For CaZn3O4 (Amm2), we look for the share of O replaced by N that gives a lattice parameter a of 3.383 Å within 0.010 Å. The lattice parameter a is calculated with MACE-MPA-0, using MACE 0.3.16. For this question, the set of allowed settings is fixed: 0, 6.25, 12.5 and 25 %.

At 0 %, the first run gives 3.432 Å. The result of the first run, made at the edge of the range of settings, was above the target. This leaves settings on one side only. Of these, 6.25 % is run next, with the result 3.415 Å. The linear estimate from the last two runs is about 18.0 %. At 12.5 %, the nearest available setting, the result is 3.402 Å. A linear estimate from the last two runs puts the target near 21.6 %. We use the closest available setting, 25 %. It gives 3.352 Å. Here the search stops without success. The closest result is 3.402 Å, from 12.5 %. It is one of two neighbouring settings, 12.5 % and 25 %, whose results lie on either side of the target of 3.383 Å. Neither is within the tolerance. A straight line between these two results meets the target at about 17.3 %.

The table below lists all runs described above, in the order in which they were made.

| share replaced (%) | a (Å) |
|---|---|
| 0 | 3.432 |
| 6.25 | 3.415 |
| 12.5 | 3.402 |
| 25 | 3.352 |